Target: a formation energy of -0.6937 eV/atom, within 0.0700 eV/atom. Candidates: 14 crystals that contain zinc. Method: PBE in Quantum ESPRESSO, one calculation at a time.

Each candidate has a known mean nearest-neighbour distance from earlier work. The values are these:

| candidate | structure | mean nearest-neighbour distance (Å) |
|---|---|---|
| Rb2BaZnF6 | P4/mmm | 2.387 |
| ZnCd2Te3 | I-4m2 | 2.778 |
| ZnCd2SnO4 | Pmm2 | 2.088 |
| ZnIn4SiN6 | Cm | 1.956 |
| Zn2CdHgS4 | P-42m | 2.423 |
| La2ZnAu | P4/mmm | 3.268 |
| ZnCd2TeSe2 | P3m1 | 2.615 |
| Zn5Se3S2 | I-4m2 | 2.414 |
| Mg5ZnS6 | Cmmm | 2.588 |
| Mn2ZnAl4Ni | Pmmm | 2.592 |
| ZnSnO3 | R3c | 2.029 |
| Li2ZnSiGeO6 | P2 | 1.755 |
| Mg2Zn2CdO5 | Cm | 2.011 |
| MgZnGe4O10 | Amm2 | 1.885 |

The choice rests on earlier results for crystals that contain zinc. In these, the mean nearest-neighbour distance and the formation energy mostly rise together.

For MgZnGe4O10, the first candidate, the calculation gives -1.6680 eV/atom. Since the result is too low, the next candidate has a larger mean nearest-neighbour distance. This is Zn5Se3S2, with 2.414 Å. Its result: -0.7391 eV/atom. That is close enough to -0.6937 eV/atom. This crystal is the answer.